**Selection of a crystal with a given electron affinity from films with (11-20) faces that contain nitrogen**

The task is to find, among 14 films with (11-20) faces that contain nitrogen, one whose electron affinity equals 2.491 eV within 0.090 eV. Each candidate is calculated in turn with GPAW at the HSE06@PBE level. Structural relaxation was carried out in advance with PBE. Earlier calculations have given the band gap for every candidate. These values are collected below.

```
candidate          crystal structure                     film  band gap (eV)
MgGeN2(11-20)                   P3m1                    6.5 Å           2.15
Al3B3PN5(11-20)                    –    9 Å, P at the surface           2.87
Al5B5As2N8(11-20)                  –   7 Å, As at the surface           2.42
BN(11-20)                   wurtzite                    3.8 Å           3.58
Al2GaInN4(11-20)                P3m1                    4.9 Å           2.08
AlGaB2N4(11-20)                 P3m1                    5.8 Å           3.23
CaCN2(11-20)                    R-3m                    5.6 Å           3.50
AlBPN(11-20)                    P3m1                   11.1 Å           2.27
AlN(11-20)                         –  11 Å, Al at the surface           4.20
Al5In2N7(11-20)                    –  11 Å, In at the surface           2.20
ZnSiN2(11-20)                   P3m1                    6.2 Å           2.64
Li4IN(11-20)                    R-3m                    5.8 Å           2.69
InAlN2(11-20)                    R3m                    6.7 Å           1.90
MgSiN2(11-20)                   P3m1                    6.2 Å           3.13
```

The choice is guided by earlier results for films with (11-20) faces that contain nitrogen, in which the electron affinity is mostly smaller where the band gap is larger.

For ZnSiN2(11-20), the first candidate, an electron affinity of 3.756 eV is calculated.

Too high a value calls for a larger band gap, and BN(11-20), with 3.58 eV, is calculated next, yielding 3.514 eV.

As the value lies above the target, AlN(11-20) is selected, having a larger band gap of 4.20 eV. It gives 2.491 eV.

The crystal looked for is thus identified, its result matching the target of 2.491 eV.